A crystal with a density of states near the Fermi level of 0.296 states/eV per atom, within a tolerance of 0.040 states/eV per atom, is sought among 11 crystals that contain niobium. Calculations are performed one crystal at a time, with rev-vdW-DF2 in VASP. These calculations start from structures relaxed with a different method, PBEsol. Known values of the mean atomic mass for all candidates are given in the following table.

| candidate | structure | mean atomic mass (u) |
|---|---|---|
| TaNbRu2 | P2/m | 119.0 |
| Nb4AlGa3 | Pmmm | 76.0 |
| NbCoCuAg | Pmmm | 80.8 |
| NbN | NiAs type | 53.5 |
| Ti2TaNbW4 | P2/m | 138.1 |
| Nb7Mo | I4/mmm | 93.3 |
| TiNbSiGe | Pmmm | 60.4 |
| NbCr4C5 | R-3m | 36.1 |
| ZrNb3 | Cmmm | 92.5 |
| Sr2TiNbO6 | P4/mmm | 41.2 |
| TiNbSi2 | Immm | 49.2 |

Earlier results for crystals that contain niobium show that those with a higher mean atomic mass mostly have a higher density of states near the Fermi level. This is used to guide the choice of candidates.

1. Starting with TiNbSiGe, a value of 0.553 states/eV per atom was obtained.
2. Since the value was above the target, Sr2TiNbO6 was tried next, with a lower mean atomic mass of 41.2 u. The result was 0.192 states/eV per atom.
3. Joining the last two results by a straight line, the target corresponds to a mean atomic mass of approximately 46.7 u. The calculation for TiNbSi2, the nearest remaining candidate at 49.2 u, gave 0.485 states/eV per atom.

The search was ended without a match. On the basis of the results so far and the rule that guided the search, the wanted crystal is expected to have a mean atomic mass between 41.2 u and 49.2 u, but none of the untried candidates falls in that range. The closest result was obtained for Sr2TiNbO6, at 0.192 states/eV per atom.